Selection from crystals that contain potassium by minimum direct gap

To find which of 13 crystals that contain potassium reaches a minimum direct gap of 3.74 eV within 0.10 eV, the minimum direct gap is calculated for one candidate after another with LDA in GPAW 26.7.0. Structure relaxation was done separately, with r2SCAN, before these calculations.

The following table gives the known mean atomic mass of every candidate.

```
candidate  structure  mean atomic mass (u)
KAsCO            R3m                 35.51
KCaCO3F        P-6m2                 22.60
KLaTi2O6      P4/mmm                 36.97
KYBr2Cl2         R3m                 59.79
K4CdAs2         R-3m                 59.81
K6ZnTe4       P6_3mc                 73.67
KTaO3           Pnma                 53.61
K3ScCl6        Fm-3m                 37.50
K4CdP2          R-3m                 47.25
K6ZnS4        P6_3mc                 38.93
K4CdSb2         R-3m                 73.19
K2CO3       P6_3/mmc                 23.03
K2SrC2O6        R-3m                 25.98
```

The choice follows a trend seen in earlier results for crystals that contain potassium: where the mean atomic mass is higher, the minimum direct gap is mostly smaller.

Run 1 is K4CdP2. Its minimum direct gap is 0.80 eV. To bring the value up, KCaCO3F is taken next, with a lower mean atomic mass of 22.60 u. It gives 4.10 eV. Joining the last two results by a straight line, the target corresponds to a mean atomic mass near 25.29 u. Next is K2SrC2O6, at 25.98 u, giving 3.67 eV. It matches the target of 3.74 eV. Search complete after three runs.